Searching crystals that contain lithium for a target maximum atomic spin moment

This search looks among 14 crystals that contain lithium for one whose maximum atomic spin moment equals 4.1 μB, within 0.2 μB. Candidates are calculated one after the other with r2SCAN in VASP. Previous calculations have determined the mean nearest-neighbour distance of each candidate. These values are collected in the table below.

```
candidate    structure  mean nearest-neighbour distance (Å)
LiNdHg2        Heusler                                 3.17
LiCu2F4         spinel                                 1.97
Li7Mn4CoO12         C2                                 1.95
Li2CuF4         P2_1/c                                 1.92
LiV2O5            Pmmn                                 1.78
LiVMnF6         P4_2nm                                 1.97
Li3Fe3PdO8        R-3m                                 2.04
LiGdHg2        Heusler                                 3.08
LiCrO2            C2/m                                 2.02
LiFeSb          P4/nmm                                 2.71
Li6MnCl8         Fm-3m                                 2.54
Li2CrSe2         P-4m2                                 2.55
LiVPO5            C2/m                                 1.64
LiMn2O4         spinel                                 1.92
```

Among crystals that contain lithium, a larger mean nearest-neighbour distance has mostly gone with a larger maximum atomic spin moment in earlier results. This trend guides the choice of candidates.

For the first candidate, LiGdHg2, the calculation gives 6.9 μB. To bring the value down, the next candidate should have a smaller mean nearest-neighbour distance. The choice is Li6MnCl8, at 2.54 Å, which gives 4.5 μB. Because the value is too high, the search turns to Li3Fe3PdO8, which has a smaller mean nearest-neighbour distance (2.04 Å). The calculation gives 4.1 μB. The search is complete after three runs, because this crystal matches the target within the tolerance.